Which of 9 crystals that contain iridium has a longitudinal speed of sound of 4.791 km/s, within 0.060 km/s? We calculated the longitudinal speed of sound for one candidate at a time with r2SCAN in the unnamed code. The candidates with their known mean atomic mass:

```
candidate           mean atomic mass (u)
GaIr (Pnma)                       130.97
CuAgIrRu (P3m1)                   116.18
LiIr2Si (Heusler)                 104.87
Al4NiPtIrRu (Pmmm)                 81.87
Al2RhIr (P3m1)                     87.27
TaIrO4 (Cmmm)                      72.86
Ir3Sn2S2 (R-3m)                   125.46
PtIr3 (Cu3Au type)                192.94
Ti2Co3PtIr2 (C2/m)                106.51
```

The choice is guided by earlier results for crystals that contain iridium: in these, a higher mean atomic mass usually comes with a lower longitudinal speed of sound. The first candidate is LiIr2Si, with a longitudinal speed of sound of 5.517 km/s. Above the target, hence a higher mean atomic mass: GaIr, with 130.97 u, gives 3.846 km/s. From the last two runs, a linear estimate points to a mean atomic mass of about 116.21 u. CuAgIrRu, with 116.18 u, is closest among the rest and yields 4.823 km/s. This meets the target of 4.791 km/s, so it is the crystal in question.